The task is to find, among 17 crystals of three elements, one with a minimum direct gap of 1.632 eV within 0.200 eV. Candidates are calculated one after another using PBEsol+D3(BJ) in GPAW 26.7.0. For each candidate the mean nearest-neighbour distance is known from earlier work, and the values are shown below.

| candidate | structure | mean nearest-neighbour distance (Å) |
|---|---|---|
| AlAgO2 | P6_3/mmc | 1.955 |
| NaAsF6 | R-3 | 1.828 |
| CdHgS2 | P-4m2 | 2.504 |
| CdHgS2 | R3m | 2.506 |
| AlBiO3 | cubic perovskite | 2.023 |
| CaMg2Bi2 | P-3m1 | 2.942 |
| NaInSe2 | R-3m | 2.782 |
| GaCuO2 | R-3m | 1.883 |
| GaInS2 | R3m | 2.419 |
| LiAlC | half-Heusler | 2.106 |
| KCdF3 | cubic perovskite | 2.355 |
| Al2SbP | P-4m2 | 2.449 |
| Zn2SeS | P-4m2 | 2.335 |
| Ga2SeS | P3m1 | 2.393 |
| LaAlO3 | cubic perovskite | 2.033 |
| Al2AsP | P-4m2 | 2.382 |
| Li6NCl3 | P-3m1 | 2.229 |

Earlier results for crystals of three elements show that those with a larger mean nearest-neighbour distance mostly have a smaller minimum direct gap, and we use this to guide the choice.

Our first candidate, CaMg2Bi2, gives 0.772 eV. This is too low, so the next candidate should have a smaller mean nearest-neighbour distance: NaInSe2, with 2.782 Å. It gives 1.299 eV. To bring the value up, we pick a crystal with a smaller mean nearest-neighbour distance: CdHgS2 (R3m), at 2.506 Å. This gives 0.192 eV. The result for CdHgS2 (R3m) moved away from the target, against the rule of thumb, so the mean nearest-neighbour distance is not all that matters. The search continues. To bring the value up, we pick a crystal with a smaller mean nearest-neighbour distance: Li6NCl3, at 2.229 Å. This gives 2.175 eV. A linear estimate from the last two results suggests a mean nearest-neighbour distance of about 2.305 Å. Among those left, Zn2SeS is nearest, with 2.335 Å. Its result is 1.674 eV. As this falls within the tolerance, the search ends with this crystal, after five runs in total.